Dependence of the minimum direct gap of KNaAl2Te4 (I422) on strain along [001] under uniaxial stress

At which strain along [001] under uniaxial stress does the minimum direct gap of KNaAl2Te4 (I422) reach 1.47 eV, within 0.01 eV? PBEsol calculations in FLEUR are used to find out. Runs are available only at -3, -1.5, 0, +1.5 and +3 %.

A first calculation at 0 % yields 1.49 eV.

Too high, but one run gives no direction. A second run at +1.5 % yields 1.47 eV.

The search is complete after two runs, since this value is within the tolerance.